For HfN (rock salt), which pressure gives a volume per atom of 11.51 Å³, within 0.04 Å³? Each run is an r2SCAN calculation in the unnamed plane-wave code. Runs can be made only at 0, 5, 10 and 20 GPa. Settings in between cannot be run.

The first run is at 0 GPa. It gives 11.59 Å³. Because pressure lowers the volume per atom and the current value is too high, the next setting to try is 10 GPa. This yields 11.21 Å³. The target falls between the runs at 0 GPa and 10 GPa. Next: 5 GPa, with 11.39 Å³. No setting meets the tolerance. 0 GPa and 5 GPa are neighbouring settings. The target 11.51 Å³ lies between their results, but neither result is close enough. The closer one is 0 GPa, with 11.59 Å³. A straight line between the two results reaches the target at about 2.0 GPa.